## Control of the density of NaSr3BiO6 (R-3c) by the strain along [1-100] under uniaxial stress

Calculations with PBE in VASP 6.6.1 are used to find the strain along [1-100] under uniaxial stress that brings the density of NaSr3BiO6 (R-3c) to 5.593 g/cm³, within 0.005 g/cm³. Calculations are available only at the following settings: -1.2, 0, +1.2 and +2.4 %.

The search begins at 0 %, with a result of 5.624 g/cm³.

It is known that stretching a crystal usually lowers its density. As the value is too high, the search moves to +2.4 % and obtains 5.559 g/cm³.

A straight line through the two latest runs gives about +1.1 %. Rounded to the nearest setting, +1.2 %, the run yields 5.592 g/cm³.

The target of 5.593 g/cm³ is thus met within the tolerance, and the search stops here.

All runs, in the order performed, are collected in the table below.

| strain (%) | density (g/cm³) |
|---|---|
| 0 | 5.624 |
| 2.4 | 5.559 |
| 1.2 | 5.592 |